### Adjustment of share of V replaced by Sb to meet a density specification for VRh3 (Cu3Au type)

Question: at which share of V replaced by Sb does the density of VRh3 (Cu3Au type) reach 11.485 g/cm³, within 0.030 g/cm³? Calculations with PET-OMAD-S in UPET 0.3.1 are used to answer it. Runs are available only at 0, 25, 50, 75 and 100 %.

At 0 %, the starting point, the result is 11.299 g/cm³. Run one was made at the end of the range and returned too low a value. That leaves settings on one side only. 50 % comes next and gives 11.681 g/cm³. Drawing a straight line through the last two results puts the target near 24 %. At 25 %, the nearest setting available, the result is 11.501 g/cm³. The result meets the target (11.485 g/cm³) within tolerance. Search complete.

For reference, the runs are tabulated here in the sequence in which they were carried out.

| share replaced (%) | density (g/cm³) |
|---|---|
| 0 | 11.299 |
| 50 | 11.681 |
| 25 | 11.501 |